## Searching crystals of space group P-42m that contain tin for a given lattice parameter a

The task is to find, among 8 crystals of space group P-42m that contain tin, a crystal whose lattice parameter a is 5.56 Å within 0.02 Å. I run GFN1-xTB in tblite 0.8.0 for one candidate after another.

The mean atomic mass of each candidate is already known and listed below.

\begin{tabular}{lr}
\hline
candidate & mean atomic mass (u) \\
\hline
Si2Ge5Sn & 67.3 \\
Si5Sn2C & 48.7 \\
Si14GeSn & 36.5 \\
Si6SnPb & 61.8 \\
Si6SnC & 37.4 \\
Si6GeSn & 45.0 \\
TiSi2Ge4Sn & 64.2 \\
GeSnC14 & 22.5 \\
\hline
\end{tabular}

To pick candidates, I rely on what earlier results show for crystals of space group P-42m that contain tin: those with a higher mean atomic mass mostly have a larger lattice parameter a. My first calculation is for GeSnC14, which gives 3.88 Å. Since the value is too low, I move to TiSi2Ge4Sn, whose mean atomic mass is higher at 64.2 u. The result is 5.57 Å. I have found my crystal. TiSi2Ge4Sn comes to 5.57 Å, after two runs in total.